The target is a minimum direct gap of 0.8 eV, with a tolerance of 0.1 eV. We compute candidates from 11 crystals of space group Pm one after the other, using PW91 in SIESTA. Before these calculations, we relax the crystal structures with PBEsol. For each candidate we already know the mean atomic mass, given below:

\begin{tabular}{lr}
\hline
candidate & mean atomic mass (u) \\
\hline
Si3C3N8 & 17 \\
HfMoO5 & 51 \\
TaVO5 & 45 \\
Hf2SiGeO8 & 49 \\
Al2GaInSe6 & 71 \\
Hf3Si3N8 & 52 \\
Hf2SiSnO8 & 53 \\
GaAlN2 & 31 \\
Si3Ge3N8 & 30 \\
MgCd3Sn2O8 & 52 \\
Si5GeN8 & 23 \\
\hline
\end{tabular}

Among crystals of space group Pm, a higher mean atomic mass has mostly gone together with a smaller minimum direct gap in earlier results, and the search makes use of this.

The first candidate is Si5GeN8, and its minimum direct gap comes out as 4.2 eV. This is too high, so we take a crystal with a higher mean atomic mass next: Al2GaInSe6, whose mean atomic mass is 71 u. It gives 0.9 eV. This crystal matches the target of 0.8 eV, and the search stops after two runs.